# Ionisation energy across films with (10-10) faces that contain sulfur and choice of a crystal with the wanted value

Here the question is which of 9 films with (10-10) faces that contain sulfur reaches an ionisation energy of 4.5 eV within 0.1 eV, answered by calculating one candidate at a time with r2SCAN in the unnamed plane-wave code.

From earlier calculations, the band gap is already known for every candidate. These values are collected below.

```
candidate	crystal structure	film	band gap (eV)
MgCd5SeS5(10-10)	P31m	18.6 Å	2.1
ZnS(10-10)	P6_3mc	7.8 Å	1.4
Mg2SnS3(10-10)	P-3m1	13.1 Å	1.4
Al2S3(10-10)	R-3c	7.0 Å	3.0
ZnHgS2(10-10)	P6_3mc	6.8 Å	1.3
KBiS2(10-10)	R-3m	7.2 Å	0.3
Mg2TeS(10-10)	–	7 Å, S at the surface	2.0
Zn3Cd3TeSe3S2(10-10)	P31m	18.9 Å	1.8
In2S3(10-10)	R-3c	3.8 Å	2.3
```

In earlier results for films with (10-10) faces that contain sulfur, a larger band gap usually came with a higher ionisation energy. Candidates were selected with this in mind.

1. First in line is ZnHgS2(10-10), yielding 5.7 eV.
2. As the value is above the target, KBiS2(10-10) is chosen next for its smaller band gap of 0.3 eV, and it gives 4.5 eV.

This matches 4.5 eV within the tolerance, and the search ends with this crystal.